Finding a wanted band gap among crystals that contain scandium

Here the question is which of 11 crystals that contain scandium has a band gap of 3.8 eV, within 0.1 eV. To answer it, I calculate the band gap with PBE in GPAW, one crystal at a time. The crystal structures used here had already been relaxed with PBEsol. For every candidate I already know the mean atomic mass, as the following table shows.

```json
[
  {"candidate": "ScTi2AgO6", "structure": "I-42m", "mean atomic mass (u)": 34.46},
  {"candidate": "ScAl2GaO6", "structure": "Cm", "mean atomic mass (u)": 26.46},
  {"candidate": "ScGaTl2Se4", "structure": "P2/m", "mean atomic mass (u)": 104.92},
  {"candidate": "Sc2Ti2O7", "structure": "C2/m", "mean atomic mass (u)": 27.06},
  {"candidate": "YScAlInN4", "structure": "Pmm2", "mean atomic mass (u)": 41.46},
  {"candidate": "Sc2CN", "structure": "P4/mmm", "mean atomic mass (u)": 28.98},
  {"candidate": "Sc2CdSnO6", "structure": "P-6m2", "mean atomic mass (u)": 41.70},
  {"candidate": "ScCd", "structure": "CsCl type", "mean atomic mass (u)": 78.68},
  {"candidate": "MgSc2Ga2CdO8", "structure": "Pm", "mean atomic mass (u)": 35.29},
  {"candidate": "Sc4N3F3", "structure": "C2", "mean atomic mass (u)": 27.88},
  {"candidate": "ScZr3HfAlN2", "structure": "P3m1", "mean atomic mass (u)": 69.01}
]
```

Within crystals that contain scandium, the earlier data show that a higher mean atomic mass usually means a smaller band gap. This guides which crystal I look at next. I begin the search with MgSc2Ga2CdO8 and obtain a band gap of 2.5 eV. To bring the value up, I go to a crystal with a lower mean atomic mass: ScAl2GaO6 (26.46 u). It gives 3.8 eV. This is the crystal I was looking for, so the search ends here.